### The pressure at which RbPbBr3 (cubic perovskite) reaches a desired effective electron mass

At which pressure does the effective electron mass of RbPbBr3 (cubic perovskite) reach 0.121 mₑ, within 0.005 mₑ? Calculations with WC in FLEUR MaX-R8.1 answer this. Before these calculations, PBE relaxes the crystal structures. We can compute the crystal only at 0, 2, 4 and 6 GPa.

Starting at 0 GPa, we get 0.213 mₑ.
The search starts at an extreme setting, and the value there is too high. That leaves only one direction to go. Setting 4 GPa comes next and yields 0.149 mₑ.
Drawing a straight line through the two latest points puts the target near 5.8 GPa. At 6 GPa, the nearest setting we can use, the value is 0.120 mₑ.
The value falls inside the tolerance around the target, which ends the search after three runs.